We screen 12 crystals that contain silicon for a band gap of 1.5 eV, with a tolerance of 0.3 eV. Each calculation uses r2SCAN+D3(BJ) in VASP 6.6.1 and treats a single candidate. We used structures relaxed previously with r2SCAN.

For guidance, the known mean atomic mass of each candidate appears below.

\begin{tabular}{lr}
\hline
candidate & mean atomic mass (u) \\
\hline
SiO2 (C2/c) & 20.0 \\
CaSiGe (R3m) & 46.9 \\
Al2SiO5 (Cmcm) & 20.3 \\
ZnAg2SiSe4 (I-4) & 78.1 \\
Si2Sn2Se7S (P1) & 73.2 \\
SiGeO4 (P-42\_1m) & 27.5 \\
SiGe7 (P3m1) & 67.1 \\
AlSiP (R3m) & 28.7 \\
SrAuSi3 (I4mm) & 73.8 \\
Cu2HgSiTe4 (I-42m) & 108.3 \\
SiGe3 (Imm2) & 61.5 \\
Si3Sn6Pb (Cm) & 100.4 \\
\hline
\end{tabular}

Among crystals that contain silicon, those with a higher mean atomic mass mostly have a smaller band gap, according to earlier results. The search uses this trend. The search begins with SiGe7. Its band gap is 0.4 eV. The result undershoots. A lower mean atomic mass should help, so we take CaSiGe (46.9 u). It returns 0.0 eV. Against the rule of thumb, CaSiGe increases the distance to the target. The mean atomic mass is thus not all that counts. Since the value is below the target, we try AlSiP, with a lower mean atomic mass of 28.7 u. This gives 1.4 eV. This lies within the tolerance, so this crystal is the one looked for.